## Tuning the in-plane stress of Be3HgSe2S2 (Pmm2) by biaxial strain in the (010) plane

Target: in-plane stress of Be3HgSe2S2 (Pmm2) equal to 3.19 GPa, within 0.30 GPa. The biaxial strain in the (010) plane needed is found from r2SCAN calculations in VASP. The available settings are limited to -2, -1, +1 and +2 %.

At -2 %, -3.42 GPa is obtained.

Result so far: too low. It is known that more stretching needs more tensile stress. Accordingly, +1 % was run next and gave 1.63 GPa.

The last two runs, joined by a straight line, put the target near +1.9 %. At +2 %, the nearest available setting, 3.19 GPa is obtained.

The value is within the tolerance, and the search was stopped here, after three runs.